## Finding a crystal with a given density of states near the Fermi level among crystals that contain tantalum

Take 10 crystals that contain tantalum. We look for a density of states near the Fermi level of 0.598 states/eV per atom, with a tolerance of 0.020 states/eV per atom. We calculate one crystal after another with PBEsol in the unnamed plane-wave code.

From earlier calculations, we already know the volume per atom of each candidate. Here they are.

| candidate | volume per atom (Å³) |
|---|---|
| Ta2RuCN2 (Pm) | 11.2 |
| TaCu5 (C2/m) | 12.5 |
| ZrTaCo4Si4 (Cmmm) | 12.8 |
| Ta5V (Cmmm) | 16.9 |
| TiTa3C4 (Pmmm) | 10.7 |
| Ta2Al5Pt (P4/mmm) | 15.7 |
| TaW5Mo2 (I4/mmm) | 15.8 |
| Ta8Pd (I4/mmm) | 17.3 |
| Ta2VCN2 (P3m1) | 10.1 |
| HfTaC (R3m) | 14.7 |

Here is a rule of thumb for crystals that contain tantalum. When the volume per atom is larger, the density of states near the Fermi level is mostly higher, too. Earlier results support this, and we use it to choose. We start with ZrTaCo4Si4. The result is 0.463 states/eV per atom. The value is below the target. Next comes a crystal with a larger volume per atom: HfTaC, at 14.7 Å³. Its result is 0.605 states/eV per atom. This is close enough to 0.598 states/eV per atom. So this crystal is the one we wanted.